This search asks at which biaxial strain in its plane the minimum direct gap of BSb (single layer) reaches 0.458 eV, within 0.006 eV. r2SCAN calculations in GPAW answer it. A run is possible at -1, 0, +1 and +2 %, and at no setting in between or beyond.

A first run at 0 % returns 0.443 eV. The value lies below the target. A single run cannot tell the direction, so we try -1 % next and obtain 0.407 eV. The last step goes the wrong way, so the next run moves to the other side, at +1 %. It gives 0.475 eV. The search ends without a match. The target of 0.458 eV lies between the results for the neighbouring settings 0 % and +1 %, yet both miss the tolerance. Of the two, 0 % comes closest with 0.443 eV. Linear interpolation puts the target at roughly +0.5 %.